Among 13 films with (0001) faces, one is sought whose surface energy equals 0.41 J/m² within 0.07 J/m². Each candidate is calculated in turn with MEAM in LAMMPS. Earlier calculations give the mean nearest-neighbour distance of each candidate, as listed in the following table.

| candidate | crystal structure | film | mean nearest-neighbour distance (Å) |
|---|---|---|---|
| TiPd3(0001) | P6_3/mmc | 6.8 Å | 2.74 |
| CoNi2(0001) | CdI2 type | 6.0 Å | 2.45 |
| Co(0001) | hcp | 6.0 Å | 2.46 |
| Al(0001) | hcp | 11.7 Å | 2.83 |
| FeCo2(0001) | CdI2 type | 12.3 Å | 2.50 |
| CoCu2(0001) | P-3m1 | 19.0 Å | 2.52 |
| Fe4Co(0001) | R-3m | 12.3 Å | 2.42 |
| CoNi3(0001) | P6_3/mmc | 6.0 Å | 2.46 |
| MnFe2(0001) | CdI2 type | 4.9 Å | 2.40 |
| Pb(0001) | hcp | 8.8 Å | 3.43 |
| Pd(0001) | P6_3/mmc | 6.8 Å | 2.74 |
| MnFe2Ni9(0001) | P-3m1 | 12.1 Å | 2.48 |
| Li(0001) | hcp | 12.7 Å | 3.04 |

The choice is guided by earlier results for films with (0001) faces, in which a larger mean nearest-neighbour distance was mostly accompanied by a lower surface energy.

The calculation for MnFe2(0001), the first candidate, gives 2.03 J/m². Since the result is above the target, a crystal with a larger mean nearest-neighbour distance is chosen next. This is Li(0001), whose mean nearest-neighbour distance is 3.04 Å, and its result is 0.37 J/m². This crystal meets the target of 0.41 J/m² within the tolerance, and the search ends after two runs.